At which pressure does the lattice parameter a of GeC (wurtzite) come to 3.202 Å, within 0.001 Å? This is answered with PET-OMAD-S in UPET. Values can be obtained at 0, 1.5, 3 and 4.5 GPa, but not in between.

The first run, at 0 GPa, gives 3.220 Å. The next run uses 3 GPa and gives 3.202 Å. This choice follows from the last result, which was too high, and from the fact that pressure usually shortens the lattice parameters. With this, the target is reached. Two runs were needed in total.